# A search by Fermi velocity among crystals of space group P-6m2

Question: which of 10 crystals of space group P-6m2 has a Fermi velocity of 2.7 ×10⁵ m/s, within 0.2 ×10⁵ m/s? The Fermi velocity is calculated with vdW-DF-cx in SIESTA, one candidate at a time. Each candidate has a known volume per atom from earlier work. The values are these:

```
candidate  volume per atom (Å³)
InNi2Sb                  16.998
InCu2Sb                  18.766
ZnCoO2                   11.095
Ni2PI                    16.788
Pd2BiAs                  20.277
Pd2SnBi                  21.559
HfMoN2                   10.728
ZnSiN2                   11.551
HfWN2                    10.814
Pd2BiSb                  21.831
```

The choice rests on earlier results for crystals of space group P-6m2. In these, the volume per atom and the Fermi velocity mostly rise together. The search begins with ZnSiN2, whose Fermi velocity is 5.1 ×10⁵ m/s. The last result is too high. So a crystal with a smaller volume per atom is next: HfMoN2, with 10.728 Å³. It gives 2.7 ×10⁵ m/s. This is the crystal that was sought.